To find the share of Ta replaced by Nb at which TaVC2 (P-6) has a formation energy of -0.020 eV/atom (within 0.001 eV/atom), I did a series of PBEsol runs with VASP 6.6.1. We can run at 0, 33.3, 66.7 and 100 %, but not at anything in between or beyond those.

A first calculation at 100 % came out at -0.002 eV/atom. The first run used a setting at one end of the range, and its result was too high. That leaves only the settings on one side, so I tried 66.7 % next, which gave -0.010 eV/atom. A straight line through the last two runs reaches the target at about 25 %. The nearest available setting is 33.3 %, which gave -0.020 eV/atom. That falls within the tolerance, so no further runs were needed.

The table below gathers all of those runs, in the order they were made.

| share replaced (%) | formation energy (eV/atom) |
|---|---|
| 100 | -0.002 |
| 66.7 | -0.010 |
| 33.3 | -0.020 |